This search looks for the pressure that brings the mean nearest-neighbour distance of Na2La2SbCl5 (I4/mmm) to 2.867 Å within 0.002 Å, using Quantum ESPRESSO 7.5 with rev-vdW-DF2. The set of settings that can be run is fixed to 0, 0.5, 1 and 2 GPa.

At 0 GPa, the first calculation comes out at 2.888 Å. We know that pressure usually brings the atoms closer together. With the current value too high, the workflow steps to 0.5 GPa and obtains 2.877 Å. A straight line through the last two runs reaches the target at about 0.95 GPa. The nearest available setting is 1 GPa, which gives 2.866 Å. This meets the target within the tolerance. The search took three runs in total.